To establish the biaxial strain in the (010) plane that gives WMo (Cmmm) a Fermi velocity of 7.33 ×10⁵ m/s (tolerance 0.02 ×10⁵ m/s), a series of PBE calculations was performed with Quantum ESPRESSO 7.5. Runs are available at 0, +1.5, +3 and +4.5 % and at no other settings.

The first run was performed at 0 % and gave 7.75 ×10⁵ m/s. An extreme setting was used for the first run, and its value exceeded the target. The remaining candidates therefore all lay to one side of it. Moving to +3 % gave 7.54 ×10⁵ m/s. Since the step did not go far enough, the next point was taken beyond it, at +4.5 %, giving 7.32 ×10⁵ m/s. With this value inside the tolerance, the search was concluded.